Target: a maximum zone-centre phonon frequency without LO shift of 403.1 cm⁻¹, within 9.0 cm⁻¹, among 9 crystals that contain zirconium. Each candidate is calculated in turn with r2SCAN in GPAW. Values of bulk modulus from earlier calculations are given for each candidate in the table below.

```
candidate              bulk modulus (GPa)
ZrZn3 (Cu3Au type)                  106.2
ZrZn2 (cubic Laves)                 113.2
ZrHf (WC type)                      103.5
ZrC (rock salt)                     231.3
ZrRu (CsCl type)                    192.1
ZrZn (CsCl type)                    114.7
ZrTaC2 (P4/mmm)                     280.6
ZrCoP (half-Heusler)                178.9
ZrCoAs (half-Heusler)               164.6
```

The choice was guided by earlier results for crystals that contain zirconium: where the bulk modulus is higher, the maximum zone-centre phonon frequency without LO shift is mostly higher as well.

First candidate: ZrHf. Result: 120.6 cm⁻¹. Too low. Next comes ZrC, whose bulk modulus is higher (231.3 GPa). Result: 402.5 cm⁻¹. This crystal meets the target. The search was completed in two runs.